## Finding the biaxial strain in the (100) plane that gives GeO2 (rutile) a chosen density

We want to find the biaxial strain in the (100) plane at which GeO2 (rutile) has a density of 6.11 g/cm³, within 0.01 g/cm³. To find it, we use calculations with PBEsol, carried out in GPAW. Calculations are available only at the following settings: -3.6, -2.4, -1.2 and 0 %.

The first run, at -2.4 %, gives 6.23 g/cm³. The value so far is too high. Since stretching a crystal usually lowers its density, the next setting should lie on the side this indicates, so we try -1.2 %. It gives 6.16 g/cm³.

If we draw a straight line through the last two results, it meets the target near -0.3 %. We run at 0 %, the closest setting available, and obtain 6.11 g/cm³. With this, the target of 6.11 g/cm³ is met within the tolerance, and the search is complete.